Which of 10 crystals of space group P6mm that contain antimony has a volume per atom of 32.4 Å³, within 0.6 Å³? The volume per atom is calculated with PBE in VASP, one candidate at a time.

The mean atomic mass of each candidate is already known and is listed below.

| candidate | mean atomic mass (u) |
|---|---|
| SbSe2 | 93.23 |
| KNd2Sb3 | 115.48 |
| ScSb2P3 | 63.57 |
| Ga3SbN2 | 59.82 |
| In3SbTe2 | 120.24 |
| Al3B2Sb | 37.39 |
| GeSb2Te4 | 118.08 |
| Ga3Sb | 82.73 |
| GaSb5 | 113.09 |
| B2SbP3 | 39.38 |

Earlier results for crystals of space group P6mm that contain antimony show that those with a higher mean atomic mass mostly have a larger volume per atom. This guides the choice.

Ga3SbN2 is calculated first and gives a volume per atom of 16.0 Å³.

Since the value is too low, the search moves to a higher mean atomic mass. In3SbTe2, with 120.24 u, gives 32.2 Å³.

In3SbTe2 meets the target with 32.2 Å³.